Our goal is a volume per atom of 25.214 Å³, within 0.700 Å³, among 11 crystals of three elements. We compute the volume per atom of one candidate after another with r2SCAN+SOC in the unnamed plane-wave code. For each candidate, the table gives the known mean atomic mass.

| candidate | structure | mean atomic mass (u) |
|---|---|---|
| La2CuAu | P4/mmm | 134.6 |
| Cs2SnBr6 | Fm-3m | 96.0 |
| CuAuSn2 | P-3m1 | 124.5 |
| TaMoSi | Fmmm | 101.7 |
| Ti2TaC3 | Immm | 52.1 |
| LuTaN2 | P6_3/mmc | 96.0 |
| SiGe4Pb3 | P-43m | 117.5 |
| LaRu3B2 | P6/mmm | 77.3 |
| ZrTaSi | Fmmm | 100.1 |
| InCu2Ag | F-43m | 87.4 |
| BaCuSn3 | I4mm | 111.4 |

Among crystals of three elements, a higher mean atomic mass mostly goes with a larger volume per atom, according to earlier results. This guides our next pick. We begin the search with CuAuSn2 and obtain 20.553 Å³. Since the value lies below the target, we move to a higher mean atomic mass and take La2CuAu, at 134.6 u. It yields 25.497 Å³. With 25.497 Å³, La2CuAu lies within the tolerance, and we stop.